At which biaxial strain in the (0001) plane does the effective electron mass of Mo2Se3S (P-3m1) reach 0.639 mₑ, within 0.006 mₑ? We answer this with LDA calculations in CP2K 2026.2. The available runs cover -1.5, -0.75, 0, +0.75 and +1.5 % and no other settings.

At 0 %, the first calculation yields 0.572 mₑ. To find the direction after a result below the target, we run at -0.75 % and obtain 0.542 mₑ. The last two runs, joined by a straight line, point to roughly +1.68 %. At +1.5 %, the nearest available setting, the result is 0.642 mₑ. The target of 0.639 mₑ is met within the tolerance, so no further run is needed.